This search goes through 11 crystals that contain germanium, one at a time, until one shows a volume per atom of 26.5 Å³ within 0.9 Å³. Method: PBE in the unnamed plane-wave code.

For guidance, the known mean atomic mass of all candidates:

\begin{tabular}{lr}
\hline
candidate & mean atomic mass (u) \\
\hline
GeSn14C (F-43m) & 109.16 \\
ZnGeAs2 (R3m) & 71.96 \\
GeSnF4 (C222\_1) & 44.56 \\
Cd3Ge3Te5S (Pmmm) & 102.10 \\
HfTa2Nb2Ge5 (R3m) & 108.94 \\
Si2GeSnO8 (Pm) & 31.29 \\
Ni2Pt2Si3Ge (P4mm) & 83.05 \\
Ge3SnF8 (C2) & 40.72 \\
In2SiGeO7 (Imma) & 40.21 \\
Cs2RbGe3I9 (P-3m1) & 114.09 \\
SiGe3 (R-3m) & 61.49 \\
\hline
\end{tabular}

The choice follows earlier results for crystals that contain germanium: those with a higher mean atomic mass mostly have a larger volume per atom as well. Starting with Ge3SnF8: 18.9 Å³. Since the value is too low, SiGe3 is tried next for its higher mean atomic mass of 61.49 u. It gives 22.9 Å³. A linear estimate from the last two results points to a mean atomic mass near 80.18 u. The closest remaining candidate is Ni2Pt2Si3Ge, at 83.05 u, which gives 13.8 Å³. Against the rule of thumb, Ni2Pt2Si3Ge moved the result away from the target. So the mean atomic mass is not the only factor. Searching on. Since the value is too low, Cs2RbGe3I9 is tried next for its higher mean atomic mass of 114.09 u. It gives 42.9 Å³. Following a straight line through the last two results, a mean atomic mass of about 96.60 u should fit. Cd3Ge3Te5S, with 102.10 u, is the nearest remaining and gives 26.6 Å³. That matches the target of 26.5 Å³ within the tolerance. Search done after five runs.